We look for the pressure at which the density of BiFeO3 (R3c) reaches 8.948 g/cm³ within 0.020 g/cm³, and answer this with PBEsol+U calculations in VASP. Only the settings 0, 1.5, 3, 4.5 and 6 GPa are open to calculation.

The first run, at 3 GPa, gives 8.761 g/cm³. The value so far is too low. Since pressure raises the density, the next run moves to 4.5 GPa, which gives 8.853 g/cm³. The last two runs, joined by a straight line, point to about 6.0 GPa. At 6 GPa, the nearest available setting, the result is 8.942 g/cm³. This is close enough to the target of 8.948 g/cm³, which ends the search after three runs.